Locating a prescribed change in volume per atom within point defects in crystals that contain selenium

Among 11 point defects in crystals that contain selenium, the search looks for a change in volume per atom of -1.0 %, allowing 0.2 %. Each candidate is calculated separately with PBE+D3(BJ) in GPAW. Previous calculations provide the following distance to the site's neighbours for the candidates.

```
candidate,crystal structure,defect,mean distance to neighbours (Å)
HfSeS,P3m1,6.67% As,2.674
Ga2In6Se5S3,Pm,20% Br,2.812
WSe2,P6_3/mmc,"25% Br, +1% biaxial strain in the (0001) plane",2.712
Mo2TeSe3,Pmn2_1,"V-doped, cell of 24 atoms",2.569
ZrTeSe,P-6m2,25% As,2.593
Sn3Se5S,P3m1,"Sb-doped, cell of 36 atoms",2.761
Sn2Se3S,P3m1,"P-doped, cell of 24 atoms",2.642
BiSb3Te5Se,R3m,"P-doped, cell of 30 atoms",2.644
W2TeSe3,P3m1,16.7% Sb,2.843
W2Se3S,P-6m2,"Te-doped, cell of 36 atoms",2.698
SnSeS,Cm,"P-doped, cell of 24 atoms",2.603
```

Among point defects in crystals that contain selenium, a larger distance to the site's neighbours has mostly gone with a larger change in volume per atom in earlier results. The search uses this as a guide. First, Te-doped W2Se3S is calculated. Result: 1.0 %. This is too high, so the next candidate has a smaller distance to the site's neighbours: P-doped SnSeS, with 2.603 Å. It gives -3.5 %. A straight line through the two latest results gives a distance to the site's neighbours of about 2.656 Å. P-doped BiSb3Te5Se comes nearest with 2.644 Å, and its result is -2.3 %. Fitting a straight line to the last two points places the target near a distance to the site's neighbours of 2.688 Å. HfSeS with 6.67% As, with 2.674 Å, is nearest among those left and yields -1.1 %. This matches -1.0 % within the tolerance. The search ends here.